Which pressure gives Sr2TiSnO6 (P4/mmm) a minimum direct gap of 3.128 eV, within 0.009 eV? To find out, we ran rev-vdW-DF2 calculations in CP2K at several settings. The crystal structures used here had been relaxed beforehand with PBEsol. Only the settings 0, 3, 6 and 9 GPa were available for the runs.

Starting at 0 GPa, we obtain 3.068 eV. The starting setting was at one end of the range, and the value it produced is too low. This leaves only settings on one side to try. We therefore continue with 3 GPa, which yields 3.130 eV. The result is close enough to the target of 3.128 eV, and the search stops after two runs. Between the runs, the interpolated setting for exactly 3.128 eV is about 2.90 GPa.